A survey of crystals that contain carbon in search of a wanted bulk modulus

The task is to pick, from 13 crystals that contain carbon, a crystal with a bulk modulus of 184.61 GPa within 7.00 GPa. We calculate the bulk modulus with PET-OMat-S in UPET, one candidate at a time. For each candidate the formation energy is already known from earlier calculations. These values are collected below.

| candidate | structure | formation energy (eV/atom) |
|---|---|---|
| TiCrSiC | R3m | -0.41 |
| Hf7CN6 | R-3m | -1.71 |
| TaSi2Ge2C | Imm2 | 0.29 |
| Si3Ge3SnC | R3m | 0.27 |
| Nb3W3C5 | Cm | -0.22 |
| NbSiC2 | P6_3mc | 0.15 |
| Nb4C3N2 | C2/m | -0.43 |
| Si2Ge2PbC | Cm | 0.45 |
| NbW2C3 | P-6m2 | -0.05 |
| TiNb5Cr2C4 | Pm | -0.40 |
| Hf3W3CN5 | P3m1 | -0.80 |
| ZrHf2WC4 | C2/m | -0.74 |
| Zr3Hf2C5 | R-3m | -0.95 |

The choice is guided by a trend seen in earlier results for crystals that contain carbon: a higher formation energy mostly comes with a lower bulk modulus. Starting with Hf3W3CN5, we obtain 292.99 GPa. The value lies above the target, so the next candidate should have a higher formation energy. We choose NbSiC2 (0.15 eV/atom) and obtain 183.80 GPa. It matches the target of 184.61 GPa, and the search stops with this crystal.